The aim is to find the biaxial strain in the (0001) plane at which BN (P6_3/mmc) has a volume per atom of 9.6 Å³, to within 0.1 Å³. I use rev-vdW-DF2 in Quantum ESPRESSO 7.5. Runs are available at -1.5, 0, +1.5 and +3 % and at no other settings.

Run one, at 0 %: 9.0 Å³. So far the result is too low. Because stretching a crystal usually gives it more volume, the next run used +3 %. It gives 9.6 Å³. It matches the target of 9.6 Å³ within the tolerance. Search complete.